### A search through crystals of space group P-3m1 that contain silicon for a given bulk modulus

One of 11 crystals of space group P-3m1 that contain silicon is wanted with a bulk modulus of 193.3 GPa, within 6.0 GPa. Candidates are calculated one at a time with PET-MAD-S 1.6, using UPET.

For every candidate, the volume per atom is known from previous calculations, as the following table shows.

```
candidate,volume per atom (Å³)
Si2Ge,20.974
SiGe,21.418
SiSn5,32.733
Si2Sn,24.795
Ru2SiGe,13.002
SiGe5,22.407
SiC5,7.161
Nb4Si2CN,13.778
ZnIr2Si2,14.611
Si2C,13.111
SrAl2GaSi,23.254
```

The choice is guided by a trend seen in earlier results for crystals of space group P-3m1 that contain silicon: those with a larger volume per atom mostly have a lower bulk modulus.

The calculation begins with Nb4Si2CN and returns 209.0 GPa. Since the value is above the target, the search moves to a crystal with a larger volume per atom, namely ZnIr2Si2 (14.611 Å³), which gives 191.4 GPa. This result is close enough to the target of 193.3 GPa, which makes this crystal the one sought.